Let us find, among 8 films with (001) faces that contain silicon, one whose net spin moment per atom is 0.18 μB within 0.03 μB. We calculate the candidates one by one with r2SCAN in the unnamed plane-wave code. The atomic positions and cell shapes were taken from a relaxation with PBEsol. We start from the density of states near the Fermi level of the candidates, which earlier calculations provide:

```json
[
  {"candidate": "Al2Co3Si(001)", "crystal structure": "–", "film": "12 Å, Si at the surface", "DOS within 0.2 eV of the Fermi level (states/eV per atom)": 0.589},
  {"candidate": "MnSi(001)", "crystal structure": "P2_13", "film": "8.9 Å", "DOS within 0.2 eV of the Fermi level (states/eV per atom)": 0.574},
  {"candidate": "FeMoSi2(001)", "crystal structure": "P2_1", "film": "4.7 Å", "DOS within 0.2 eV of the Fermi level (states/eV per atom)": 0.769},
  {"candidate": "NbMnSi2(001)", "crystal structure": "P2_1", "film": "14.3 Å", "DOS within 0.2 eV of the Fermi level (states/eV per atom)": 0.507},
  {"candidate": "CoRuSi2(001)", "crystal structure": "P2_1", "film": "13.7 Å", "DOS within 0.2 eV of the Fermi level (states/eV per atom)": 0.324},
  {"candidate": "FeNi3Si4(001)", "crystal structure": "–", "film": "9 Å, Fe at the surface", "DOS within 0.2 eV of the Fermi level (states/eV per atom)": 0.383},
  {"candidate": "CrCoSi2(001)", "crystal structure": "P2_1", "film": "9.0 Å", "DOS within 0.2 eV of the Fermi level (states/eV per atom)": 0.448},
  {"candidate": "Fe2Si(001)", "crystal structure": "I4/mmm", "film": "13.2 Å", "DOS within 0.2 eV of the Fermi level (states/eV per atom)": 0.725}
]
```

Among films with (001) faces that contain silicon, a higher density of states near the Fermi level has mostly gone with a larger net spin moment per atom in earlier results, which tells us where to look.

First up is Al2Co3Si(001), with a result of 0.36 μB. That's above the target. Next is NbMnSi2(001), whose density of states near the Fermi level is lower at 0.507 states/eV per atom, and it gives 0.40 μB. This time the rule of thumb failed: NbMnSi2(001) took us further from the target. The density of states near the Fermi level alone does not decide the outcome. Since the result exceeds the target, the next candidate has a lower density of states near the Fermi level. This is CrCoSi2(001) (0.448 states/eV per atom), which gives 0.49 μB. So CrCoSi2(001) did not behave as the rule of thumb predicts. The density of states near the Fermi level does not tell the whole story, but we continue the search. Since the result exceeds the target, the next candidate has a lower density of states near the Fermi level. This is CoRuSi2(001) (0.324 states/eV per atom), which gives 0.16 μB. That matches the target of 0.18 μB, so the search ends with this crystal.